Locating the pressure that yields the required band gap in GaAlSb2 (P-4m2)

The band gap of GaAlSb2 (P-4m2) is calculated at several values of pressure with GLLB-SC in GPAW 26.7.0, until it reaches 0.834 eV to within 0.010 eV. Before these calculations, the structures had been relaxed using PBE. Runs can be carried out at 0, 1, 2 and 4 GPa, and nowhere in between.

At 0 GPa, the first calculation gives 0.727 eV. With the first result too low at an end of the range, only one side of the settings was left to try. Setting 1 GPa came next and yielded 0.784 eV.

On a linear estimate from the two latest runs, the target lies near 1.9 GPa. The nearest setting is 2 GPa, giving 0.838 eV. This lies within the tolerance, so the search ends here.

Each calculation mentioned above appears in the following table, ordered as it was run.

\begin{tabular}{lr}
\hline
pressure (GPa) & band gap (eV) \\
\hline
0 & 0.727 \\
1 & 0.784 \\
2 & 0.838 \\
\hline
\end{tabular}